Looking through crystals with the antifluorite structure for a given minimum optical phonon frequency

Here 11 crystals with the antifluorite structure are checked one at a time for a minimum optical phonon frequency of 101 cm⁻¹, to within 7 cm⁻¹, using HSE06 in the unnamed plane-wave code.

Earlier calculations give the mean nearest-neighbour distance for each candidate:

| candidate | mean nearest-neighbour distance (Å) |
|---|---|
| In2Pd | 2.772 |
| Be2Si | 2.284 |
| In2Rh | 2.736 |
| Mg2Si | 2.744 |
| Cd2Si | 2.789 |
| In2Ag | 2.884 |
| Zn2Si | 2.558 |
| Zn2Sn | 2.777 |
| Zn2Ge | 2.608 |
| Cd2Pt | 2.775 |
| Al2Co | 2.421 |

Among crystals with the antifluorite structure, a larger mean nearest-neighbour distance has mostly gone with a lower minimum optical phonon frequency in earlier results. That guides the choice here.

The first candidate is Al2Co. Its minimum optical phonon frequency comes out at 271 cm⁻¹. Since the result is too high, we turn to In2Pd, which has a larger mean nearest-neighbour distance (2.772 Å). It gives 127 cm⁻¹. Drawing a straight line through the last two results, the target should lie near a mean nearest-neighbour distance of 2.835 Å. The closest remaining candidate is Cd2Si (2.789 Å), which gave 104 cm⁻¹. Found it after three runs. The search ends.